### Selection from crystals of 5 elements by maximum instantaneous d-shell moment

One candidate at a time, the maximum instantaneous d-shell moment of 9 crystals of 5 elements is calculated with PBEsol+DMFT in w2dynamics until one comes to 2.7 μB, within 0.1 μB. The structures used here come from an earlier relaxation with PBEsol. DMFT describes the paramagnet at 600 K. The maximum lasting d-shell moment of each candidate is known from previous calculations:

```
candidate,structure,max. lasting moment of a d shell (μB)
Ba2NiCu2Se2O2,I4/mmm,1.3
MnIn2AgSeS3,Cm,4.1
AlGaCo2Cu2Ru2,P4mm,0.6
Ti2MnAl2FeNi2,P-4m2,0.5
Ti2MnAl2FePd2,P-4m2,0.7
Ti2MnAl2FePt2,P-4m2,1.0
MnIn2AgSe3S,Cm,4.2
Ba2MnCu2Se2O2,I4/mmm,4.7
Sr2Fe2Se2OF2,I4/mmm,3.8
```

Among crystals of 5 elements, a larger maximum lasting d-shell moment mostly goes with a larger maximum instantaneous d-shell moment, according to earlier results. The search uses this.

The first candidate is MnIn2AgSeS3, with a calculated maximum instantaneous d-shell moment of 4.2 μB.

Since the value is above the target, a candidate with a smaller maximum lasting d-shell moment follows: Ba2NiCu2Se2O2, at 1.3 μB. Result: 1.5 μB.

Too low. The next choice is Sr2Fe2Se2OF2, whose maximum lasting d-shell moment is larger at 3.8 μB. It yields 3.8 μB.

The search stops here with no match. For the maximum lasting d-shell moment, the results so far and the search rule give a range of 1.3 μB to 3.8 μB, which contains no untried candidate. In total, three runs were made, and the closest was Sr2Fe2Se2OF2 with 3.8 μB.